Which of the 14 crystals that contain yttrium has an effective electron mass of 0.7 mₑ, to within 0.1 mₑ? The effective electron mass is calculated for one candidate at a time with LDA in VASP 6.6.1. The geometries used here were obtained from an earlier relaxation with PBEsol. Each candidate's band gap has already been calculated. The values are summarised in the table below.

```
candidate,structure,band gap (eV)
YScSi2O7,C2,4.65
YAlIn2O6,R3,2.53
LuYTa2O8,C2,3.92
LaYTa2O8,C2,3.90
YSc2In2N5,P1,1.35
Ba2YNbO6,P4/mmm,2.00
Y4S3O3,Pnc2,2.39
YTaO4,P4/nbm,4.11
Ba3Y2O6,I4/mmm,2.53
LaYSc2O6,I-42m,3.22
YOF,R-3m,4.88
La2YScO6,Amm2,3.23
YScAg2H8,I-4,0.75
YScIn2N4,P2/m,1.77
```

Among crystals that contain yttrium, a larger band gap has mostly gone with a larger effective electron mass in earlier results. The search uses this to decide which candidate to try.

The search starts with Y4S3O3. Its effective electron mass comes out at 0.9 mₑ. Too high. The next choice is Ba2YNbO6, whose band gap of 2.00 eV is smaller, and it yields 0.7 mₑ. That matches the target within the tolerance, and the search stops.